Among 12 crystals of three elements, which one reaches a minimum direct gap of 2.236 eV, within 0.100 eV? Candidates are calculated one by one with mTASK in VASP 6.6.1. Structures came from an earlier relaxation with r2SCAN.

Below is the mean atomic mass of each candidate, which is known in advance.

```
candidate  structure  mean atomic mass (u)
Al2In3P5         R3m                 55.33
HfSi3O8         C2/m                 32.56
LiTaO2      P6_3/mmc                 54.97
Mg3Hg2S5       I-4m2                 63.44
KTaO2       P6_3/mmc                 63.01
TeSeO4          Ima2                 45.09
Sc2Ge2O7        C2/m                 31.56
CaMoO4        I4_1/a                 33.34
Ba5SeS4         C2/m                 89.39
ScInO3           R32                 41.55
NaTaO2      P6_3/mmc                 58.98
Al2SeS2         Imm2                 39.41
```

Earlier results for crystals of three elements show that those with a higher mean atomic mass mostly have a smaller minimum direct gap, which helps guide the choice.

First up is TeSeO4, which gives 4.255 eV. To bring the value down, Mg3Hg2S5 is next, as its mean atomic mass is higher (63.44 u). The result is 2.162 eV. With that, the search is over, since this crystal meets the target within tolerance.